We calculate the shear modulus of 12 crystals that contain scandium one by one with SevenNet-0 in SevenNet 0.13.0 until one lands within 2.00 GPa of 29.72 GPa. The following table gives the volume per atom of the candidates, taken from earlier calculations.

```
candidate            volume per atom (Å³)
Y2Sc2AlInN6 (C2)                     12.4
La2Sc4GaInN8 (Cmmm)                  13.2
Sc4N3F3 (C2)                         13.0
ScAlIn2N4 (Cmmm)                     11.7
ScZn2Al3O8 (R-3m)                    10.3
ScCuW2O8 (P2)                        11.9
ScInCu2O4 (P312)                     13.7
ScNi2Ge2 (I4/mmm)                    15.1
ScInCu2O4 (P-3m1)                    13.6
ScTaMnCo (P4mm)                      14.4
ScTiCo4 (F-43m)                      12.8
Sc2SiGeO7 (Cm)                       12.3
```

Earlier results show a trend within crystals that contain scandium. A larger volume per atom mostly comes with a lower shear modulus, which points to the next candidate. The search begins with Sc4N3F3. Its shear modulus comes out at 45.03 GPa. That is too high, so the next candidate has a larger volume per atom: ScInCu2O4 (P312), at 13.7 Å³. It gives 31.96 GPa. Above target. Next comes ScTaMnCo, with a larger volume per atom (14.4 Å³), and the result is 28.92 GPa. This crystal satisfies the target of 29.72 GPa within the tolerance, and the search closes after three runs.